Objective: a band gap of 1.13 eV ± 0.01 eV for WMoSe4 (P-6m2), reached by adjusting the biaxial strain in the (0001) plane. Method: GFN1-xTB, run in tblite 0.8.0. The search is confined to -0.75, 0, +0.75 and +1.5 %, since runs are possible at these settings only.

The first run, at +0.75 %, gives 0.97 eV. Too low. With one point the trend is unknown, so -0.75 % is tried next, giving 1.13 eV. This agrees with the target within tolerance, which ends the search.